The mean nearest-neighbour distance of KNaZn2F6 (Fm-3m) depends on the pressure, and PBE+D3(BJ) runs in Quantum ESPRESSO are used to find where it reaches 2.20 Å, within 0.01 Å. The set of permitted settings is limited to 0, 3, 6, 9 and 12 GPa.

A first calculation at 9 GPa gives 2.13 Å. The result is too low, and because pressure usually brings the atoms closer together, the search moves to 6 GPa. This run gives 2.15 Å. A straight line through the last two runs reaches the target at about −1.5 GPa. The nearest available setting is 0 GPa, which gives 2.20 Å. The target of 2.20 Å is met within the tolerance after three runs.